Finding a crystal with a wanted density among crystals that contain nitrogen

Goal of this workflow: among 15 crystals that contain nitrogen, find one whose density is within 0.30 g/cm³ of 3.48 g/cm³. The candidates are calculated one at a time in VASP 6.6.1 at the r2SCAN level. Each candidate's mean atomic mass is available from the outset and is listed below.

\begin{tabular}{lrr}
\hline
candidate & structure & mean atomic mass (u) \\
\hline
Hf3Ti2MoN6 & Pm & 67.6 \\
Ta6CN2 & P-31c & 125.1 \\
Ga2AsN3 & R3 & 42.7 \\
TaCr2CN2 & P3m1 & 54.2 \\
ZrTi2Mo2N5 & C2/m & 44.9 \\
TaNb7C4N4 & C2 & 58.5 \\
LaSc6InN8 & C2/m & 39.7 \\
Tl3Se3N & R3m & 123.4 \\
GaSb3N4 & P3m1 & 61.4 \\
Li2TiN2 & P-3m1 & 18.0 \\
SrGe6N8 & Imm2 & 42.4 \\
Hf2VCN2 & P3m1 & 74.7 \\
Lu3AlN & Pm-3m & 113.2 \\
Y3GeN3O2 & Fmm2 & 45.9 \\
GaAl3N4 & P-4m2 & 25.8 \\
\hline
\end{tabular}

The search draws on a trend seen in earlier results for crystals that contain nitrogen: a higher mean atomic mass mostly comes with a higher density.

For ZrTi2Mo2N5, the first candidate, we get 7.19 g/cm³.

Above target. Going to a lower mean atomic mass, we calculate Li2TiN2 (18.0 u) and get 3.40 g/cm³.

This crystal meets the target within the tolerance. The search took two runs in total.